Screening crystals that contain aluminium by Young's modulus

This section describes a search over 13 crystals that contain aluminium. The target is a Young's modulus of 227.4 GPa, with a tolerance of 7.0 GPa, and each Young's modulus is computed with EAM in LAMMPS, one candidate at a time. The table below gives the volume per atom for each candidate, taken from earlier calculations.

```
candidate,volume per atom (Å³)
AlCo (CsCl type),10.94
Al2Ni5Pt (R-3m),12.38
Al2CoNi (Cmcm),11.49
AlNi (CsCl type),11.36
Al2NiPt5 (I4/mmm),14.47
AlCo3 (Cu3Au type),9.80
Al2CoPt2 (Imm2),14.46
Al3CoNi (R3m),13.14
Ti7Al4Ag3 (P4mm),17.53
Al5Cu (Pmmn),14.75
Al4Pt (I4/m),15.48
Al2CoPtMo12 (Fm-3),16.06
Ti2Al5Pt (P2),16.32
```

In crystals that contain aluminium, as earlier results show, the Young's modulus mostly decreases as the volume per atom becomes larger. This served as our guide in the search.

We start with Al5Cu, which gives 106.2 GPa.

To bring the value up, we take Al2CoNi, which has a smaller volume per atom (11.49 Å³). This gives 228.4 GPa.

Since this crystal meets the target, we stop here.